This search asks which of 12 crystals that contain tantalum reaches an effective electron mass of 0.23 mₑ, within 0.03 mₑ. We use LAK in VASP 6.6.1 and calculate one candidate at a time.

For each candidate, the minimum direct gap is known from previous calculations. These values are collected here.

```
candidate,structure,minimum direct gap (eV)
Ba2ScTaO6,Pmm2,2.3
TaPO5,C2/c,4.3
ScTaPb2O6,Pmm2,3.4
Cs2TaNbO6,Fm-3m,2.0
TaRuBi,half-Heusler,1.0
BaTaSbO6,F-43m,3.4
TaRuP,half-Heusler,1.9
TaInO4,P2/c,4.6
Li2TaNbO6,Fm-3m,2.6
Ba2TaAlO6,Fm-3m,4.2
TaPbSbO6,F-43m,3.6
TaRuAs,half-Heusler,1.3
```

For crystals that contain tantalum, earlier results show that the minimum direct gap and the effective electron mass mostly rise together, so that a larger minimum direct gap goes with a larger effective electron mass. We used this trend to pick the next candidate. First we calculate Ba2ScTaO6, which gives 0.76 mₑ. The result is above the target. Following the rule of thumb, we turn to a smaller minimum direct gap and try TaRuBi (1.0 eV), which gives 0.16 mₑ. Drawing a straight line through the last two results, we expect the target near a minimum direct gap of 1.2 eV. The closest remaining candidate is TaRuAs (1.3 eV), which yields 0.22 mₑ. This is the crystal we were looking for, so the search ends here after three runs.